## Biaxial strain in the (0001) plane required for a target minimum direct gap of AlF3 (R-3c)

The biaxial strain in the (0001) plane is sought at which AlF3 (R-3c) has a minimum direct gap of 9.905 eV within 0.010 eV. Each run is an HSE06@PBE calculation in GPAW 26.7.0. Before these calculations, each structure was relaxed with PBEsol. Settings other than 0, +1, +2 and +3 % are not available.

At +2 %, the first result is 9.992 eV. Too high, with no direction known from one run. A second run at 0 % gives 10.193 eV. The last two runs, joined by a straight line, reach the target at about +2.9 %. The run at +3 %, the nearest setting, yields 9.902 eV. The target 9.905 eV is met within the tolerance, which ends the search after three runs.